At which biaxial strain in the (0001) plane does the density of SiC (wurtzite) come to 3.210 g/cm³? We accept results within 0.010 g/cm³. The calculations use PET-MAD-S 1.6 in UPET 0.3.1. Only the following settings are possible for the runs: -1.5, 0, +1.5 and +3 %.

We begin with a run at +3 %. It gives 3.043 g/cm³.

The result was too low, so the setting had to change. From physics, stretching a crystal usually lowers its density. This points to +1.5 %, which gave 3.125 g/cm³.

From the last two runs, a straight line puts the target near −0.1 %. We use 0 %, which is nearest. This gives 3.210 g/cm³.

This is within the tolerance of the target, so the search ends.